We look for a band gap of 0.66 eV, within 0.10 eV, among 14 crystals that contain gallium. Each candidate is calculated separately. The method is r2SCAN, the program VASP. Before these calculations, all structures had been relaxed with PBEsol. Each candidate's mean atomic mass is known in advance. It is listed below.

| candidate | mean atomic mass (u) |
|---|---|
| GaFe3N (Pm-3m) | 50.3 |
| Y2Ga3InN6 (P31m) | 48.8 |
| Sc2Ga3Sb5 (Imm2) | 90.8 |
| Al2GaInSb4 (Pmm2) | 90.7 |
| AlGa2As3 (Cm) | 65.2 |
| GaInTeSe (P3m1) | 97.8 |
| AlGa4In2P7 (Imm2) | 53.7 |
| Ga3AlN4 (R3m) | 36.5 |
| Ga2Pt9Sn (P-3m1) | 167.8 |
| GaAlN2 (Cm) | 31.2 |
| GaInBSb3 (Imm2) | 93.4 |
| AlGaIn2Te2Se2 (C2) | 92.4 |
| LiGaSe2 (R3m) | 58.7 |
| GaAgTe2 (R-3m) | 108.2 |

Among crystals that contain gallium, a higher mean atomic mass mostly goes with a smaller band gap. Earlier results show this. It guides our choice. Our first choice is AlGa2As3. The calculated band gap is 1.24 eV. The value is above the target. Next comes Al2GaInSb4, whose mean atomic mass is higher at 90.7 u. The result is 0.78 eV. A linear estimate through the two most recent results gives a mean atomic mass of about 97.4 u. Of the candidates still available, GaInTeSe lies nearest at 97.8 u, and its result is 0.00 eV. The value is below the target. Next comes Sc2Ga3Sb5, whose mean atomic mass is lower at 90.8 u. The result is 0.70 eV. With this crystal the search is complete.